What strain along the line at right angles to a shortest lattice vector under uniaxial stress puts the band gap of WS2 (single layer) at 2.092 eV? Within 0.008 eV is good enough. We try settings one by one with GFN1-xTB in tblite 0.8.0. The choices are 0, +0.5, +1 and +2 %. Those are the only settings we can run.

We start at +0.5 %. That gives 2.124 eV.

We're above the target. Which way to move? One run can't say. So we try +1 %, and get 2.091 eV.

That is inside the tolerance. We end the search after two runs.

Interpolating between runs, exactly 2.092 eV would come at roughly +0.985 %.